### Controlling the uniaxial stress of NiCu8Sb3 (I-4m2) with the strain along [001] under uniaxial stress

Using VASP 6.6.1 with PBEsol, we search for the strain along [001] under uniaxial stress at which the uniaxial stress of NiCu8Sb3 (I-4m2) equals 1.10 GPa to within 0.10 GPa. The settings open to us are limited to -1, -0.5, +0.5 and +1 %, so only these can be considered.

We begin at -0.5 %, which gives -0.52 GPa. We know that more stretching needs more tensile stress. With the current value too low, this points to +1 % as the next setting, and the run there gives 1.12 GPa. The result is within the tolerance of the target value, so no further runs are needed. In total the search took two runs.